Picking from crystals that contain bromine a crystal with the right minimum direct gap

To find a crystal with a minimum direct gap of 2.611 eV (within 0.100 eV) among 9 crystals that contain bromine, I ran WC calculations in GPAW, one candidate after another. These calculations start from structures relaxed earlier with r2SCAN.

For guidance, the table below gives the known mean atomic mass of each candidate.

\begin{tabular}{lrr}
\hline
candidate & structure & mean atomic mass (u) \\
\hline
CsGeI2Br & P4/mmm & 107.85 \\
Tl2SnBr6 & Fm-3m & 111.88 \\
Pb2CBr2O3 & P4/mbm & 79.28 \\
MgBrF & P6\_3/mmc & 41.07 \\
Na3ScBr4F2 & I4/mmm & 47.15 \\
RbCdBr3 & P6\_3/mmc & 87.52 \\
Na3YBr6 & Fm-3m & 63.73 \\
K2SnBr6 & Fm-3m & 75.15 \\
CsPbI2Br & P4/mmm & 134.76 \\
\hline
\end{tabular}

For crystals that contain bromine, previous results suggest that where the mean atomic mass is higher, the minimum direct gap is mostly smaller. I let that guide the search.

CsGeI2Br was calculated first and gave a minimum direct gap of 0.444 eV. The value falls short, which calls for a lower mean atomic mass. Na3ScBr4F2, with 47.15 u, gave 3.611 eV. A straight line through the last two results puts the target at a mean atomic mass of about 66.32 u. Of those left, Na3YBr6 comes nearest with 63.73 u, and it gave 3.199 eV. A linear estimate based on the last two runs points to a mean atomic mass of about 87.39 u, so I took RbCdBr3, whose mean atomic mass of 87.52 u is the nearest remaining. It gave 2.684 eV. This crystal fits the target, so no further candidates needed checking.